### Search among crystals of space group R-3m for a crystal with a set maximum zone-centre phonon frequency without LO shift

It is to be found which of 11 crystals of space group R-3m reaches a maximum zone-centre phonon frequency without LO shift of 603 cm⁻¹ to within 20 cm⁻¹. For this, PET-OMAD-S calculations in UPET are run on one candidate at a time. Each candidate is listed below with its mean atomic mass, which was known beforehand.

```
candidate  mean atomic mass (u)
Zr3Ta2C5                  69.56
YCuO2                     46.11
Ga13Ge2                   70.11
KLuS2                     69.55
LiYTe2                    87.76
TaNb4N5                   62.26
Sc4AlN5                   27.68
RbLuSe2                  104.59
Sc4GaN5                   31.96
Nb5Al2C3                  55.45
ZrTi4N5                   35.27
```

Among crystals of space group R-3m, a higher mean atomic mass has mostly been found together with a lower maximum zone-centre phonon frequency without LO shift in earlier results. The choice of the next candidate is guided by this.

A first calculation was made for KLuS2, giving 245 cm⁻¹. To bring the result up, a candidate with a lower mean atomic mass is needed. The next calculation is for Sc4AlN5, with a mean atomic mass of 27.68 u, and gives 680 cm⁻¹. The linear estimate based on the last two results is a mean atomic mass of about 35.09 u. Since ZrTi4N5, with 35.27 u, comes nearest among the remaining candidates, it was chosen, and 612 cm⁻¹ was found. This is the crystal that was looked for, and no further candidates are examined. In total, three runs were required.